The task was to find the strain along a shortest lattice vector under uniaxial stress that brought the effective hole mass of GeBi2Te4 (single layer) to 0.449 mₑ, within 0.001 mₑ. Each run was an SCAN calculation done in VASP. The structures used here came from an earlier relaxation with r2SCAN. We could only run calculations at -1, 0, +1 and +2 %, so we limited the search to these settings.

The first run, at +2 %, gave 0.528 mₑ. We had started at one end of the range, and the result there was already too high. Because no setting lay further out on that side, the search could only continue in the other direction. The next run used 0 % and returned 0.452 mₑ. Still short of the target, we kept going in the same direction to -1 %. The result was 0.445 mₑ. We had run out of settings to try. The two neighbouring settings -1 % and 0 % bracketed the target of 0.449 mₑ, yet both missed the tolerance. Of the two, 0 % came closer, giving 0.452 mₑ. A linear estimate between them put the target at roughly -0.4 %.